**A crystal with the wanted effective electron mass among crystals of four elements**

This entry follows a search through 10 crystals of four elements for an effective electron mass of 0.39 mₑ, within 0.02 mₑ. Each candidate is calculated in turn with SCAN, using VASP 6.6.1. The crystal structures were relaxed with LDA before these calculations.

Earlier calculations give the band gap of each candidate, listed below.

| candidate | structure | band gap (eV) |
|---|---|---|
| RbPbI2Br | Pmmm | 2.22 |
| Ca2TiSnO6 | I4/m | 3.82 |
| Cd3HgTe2Se2 | Pmm2 | 0.35 |
| KLaHf2O6 | P4/mmm | 4.04 |
| AlGaSbAs | P3m1 | 0.67 |
| La2AlGaSe6 | C2/m | 0.60 |
| Cs2RbBiF6 | Fm-3m | 5.16 |
| Cs2TlBiF6 | Fm-3m | 2.82 |
| LiLaSb2O7 | I-4m2 | 0.76 |
| La2AlGaO6 | C2/m | 4.49 |

Earlier results for crystals of four elements show that those with a larger band gap mostly have a larger effective electron mass. This helps decide which candidate to try next. Starting with Cd3HgTe2Se2, we get 0.04 mₑ. Since that is too low, we pick Cs2TlBiF6, whose band gap is larger at 2.82 eV. Its result is 0.43 mₑ. Going by a linear estimate through the last two results, the target needs a band gap of about 2.57 eV. Next is RbPbI2Br, closest at 2.22 eV, which gives 0.24 mₑ. This search comes up empty. The results from three runs and the selection rule put the wanted band gap between 2.22 eV and 2.82 eV, and no remaining candidate has a value in that span. For reference, the closest was Cs2TlBiF6 at 0.43 mₑ.